Among 14 point defects in crystals that contain sulfur, one with a change in volume per atom of 3.465 %, within 0.200 %, was sought. The change in volume per atom was calculated for one candidate at a time with UPET at the PET-OMat-S+D3(BJ) level.

For each candidate, the distance to the site's neighbours was determined in earlier calculations. These values are listed in the following table.

```
candidate   crystal structure                                                               defect  mean distance to neighbours (Å)
Sn2SeS3                  P3m1                                           As-doped, cell of 24 atoms                             2.69
Y2MgS4                 spinel                                           Ti-doped, cell of 28 atoms                             2.52
W4TeSe4S3                P3m1                                           Bi-doped, cell of 36 atoms                             2.86
Al2SeS                  P-6m2                                            N-doped, cell of 32 atoms                             1.87
W2Se3S                     Cm                                                               25% Nb                             2.55
Zn2Cd2HgS5                R3m                                                             6.67% Bi                             2.66
AlPS4                    I222                                                              4.17% I                             2.68
PtSnS                   P2_13                                                                25% I                             2.72
SnS2                   P6_3mc                                                               25% As                             2.82
Zr2SeS3                  P3m1                                           Cl-doped, cell of 24 atoms                             2.68
MoS2                      R3m                                                             5.56% As                             2.56
TiSnS4                  P-3m1  P-doped, −0.8% biaxial strain in the (0001) plane, cell of 24 atoms                             2.45
As2S3                    C2/m                                            C-doped, cell of 30 atoms                             2.36
GaInS2                 P6_3mc                                           Pb-doped, cell of 32 atoms                             2.65
```

In earlier results for point defects in crystals that contain sulfur, candidates with a larger distance to the site's neighbours mostly showed a larger change in volume per atom as well. The search is directed accordingly. The search was started with W2Se3S with 25% Nb. Its change in volume per atom was found to be 0.465 %. Since the last result was too low, a candidate with a larger distance to the site's neighbours was taken. For SnS2 with 25% As (2.82 Å), 3.332 % was obtained. This crystal is therefore the one that was sought, and the search is ended.